The question addressed here was at which biaxial strain in the (0001) plane the in-plane stress of Li2AgAuSn2 (P-6m2) would equal 1.8 GPa to within 0.4 GPa. It was answered with LDA calculations in VASP. The grid of settings comprised -2, -1, +1 and +2 % only.

At -1 %, the initial calculation yielded -2.3 GPa. The run so far had given a value that was too low. The next setting, +2 %, was taken on the side indicated because more stretching needs more tensile stress. It yielded 3.1 GPa. According to a linear estimate based on the last two runs, the target lay at about +1.3 %. The next run was therefore made at +1 %, giving 1.8 GPa. The value was within the tolerance, and the search was complete after three runs.